Goal: an elastic constant C33 of 302.01 GPa for MgGeN2 (P3m1), within 5.00 GPa, by tuning the biaxial strain in the (0001) plane. Calculations: PBEsol in Quantum ESPRESSO. The settings open to me are -3, -1.5, 0, +1.5 and +3 %, and nothing else.

Run 1 at 0 %: 276.75 GPa.

That falls short of the target. I needed a second point to see the direction and took +3 %: 230.86 GPa.

By a straight line through the last two results, the target lies at about -1.7 %. I ran the nearest setting, -1.5 %, and got 301.84 GPa.

This is within tolerance, so the search ends after three runs.